**Which of the films that contain nitrogen has the wanted ionisation energy**

Goal: an ionisation energy of 5.0 eV, within 0.1 eV, among 9 films that contain nitrogen. The ionisation energy comes from r2SCAN calculations in VASP 6.6.1, one candidate at a time.

For each candidate, the table below lists the mean nearest-neighbour distance from earlier calculations.

| candidate | crystal structure | film | mean nearest-neighbour distance (Å) |
|---|---|---|---|
| GaAlN2(100) | Pca2_1 | 5.4 Å | 1.807 |
| YWN3(001) | C2/c | 5.8 Å | 1.937 |
| Ge2SnN4(010) | P2_1/m | 6.4 Å | 1.820 |
| B3P2N(100) | Imm2 | 7.5 Å | 1.666 |
| AlGaInN3(001) | P2_1 | 9.8 Å | 1.899 |
| AlN(001) | rock salt | 8.1 Å | 2.006 |
| Ge2SiN4(010) | P2_1/m | 4.5 Å | 1.726 |
| Si2GeN4(010) | P2_1/m | 5.9 Å | 1.683 |
| YSc2AlInN5(010) | Imm2 | 6.9 Å | 2.190 |

The choice is guided by earlier results for films that contain nitrogen. In these, crystals with a larger mean nearest-neighbour distance mostly have a lower ionisation energy.

First candidate: AlGaInN3(001), with an ionisation energy of 6.3 eV.

Above target. The next choice is YSc2AlInN5(010), with a larger mean nearest-neighbour distance of 2.190 Å, giving 3.9 eV.

A linear estimate from the last two results gives a mean nearest-neighbour distance of about 2.057 Å. The closest remaining candidate is AlN(001) (2.006 Å). Its result is 5.0 eV.

With this, the crystal that meets the target of 5.0 eV is found, and the search ends.